## Candidate selection for a required maximum zone-centre phonon frequency without LO shift among crystals of space group R-3m

The task is to find which of 14 crystals of space group R-3m has a maximum zone-centre phonon frequency without LO shift of 262.1 cm⁻¹, to within 20.0 cm⁻¹. The maximum zone-centre phonon frequency without LO shift is calculated for one candidate at a time with PET-OMat-S in UPET.

The candidates and their known mean atomic masses are listed below.

| candidate | mean atomic mass (u) |
|---|---|
| CdPbTe2 | 143.70 |
| La4Se3 | 113.22 |
| Al8Si5B | 26.22 |
| TaB2 | 67.52 |
| Ni2PdPt | 104.72 |
| TaNb3C4 | 63.46 |
| ScTaC2 | 62.48 |
| HfFe3 | 86.51 |
| AgAu4 | 179.15 |
| Zr2W3N5 | 80.40 |
| FeCo2Pd4 | 85.63 |
| K4BeSb2 | 58.42 |
| ZrVN2 | 42.55 |
| Y6ScInN8 | 50.33 |

In crystals of space group R-3m, earlier calculations show the maximum zone-centre phonon frequency without LO shift tending to be lower when the mean atomic mass is higher. Candidates are chosen with this in mind.

First candidate: ZrVN2, giving a maximum zone-centre phonon frequency without LO shift of 561.3 cm⁻¹.

The value exceeds the target. We therefore moved to HfFe3, whose mean atomic mass is higher at 86.51 u, and obtained 246.8 cm⁻¹.

That identifies the crystal sought. The search is complete after two runs.